The question here is at which biaxial strain in the (0001) plane the mean nearest-neighbour distance of Zn2TeSe (P3m1) reaches 2.501 Å, within 0.001 Å. We answer it with PBEsol calculations in VASP. Runs can be done at 0, +1, +2 and +3 %, but not at any setting in between or beyond.

A first calculation at 0 % yields 2.492 Å. Physics helps here: stretching a crystal usually moves its atoms apart. As the current value is too low, we move to +1 %. The result is 2.501 Å. This lies within the tolerance, and we stop here after two runs.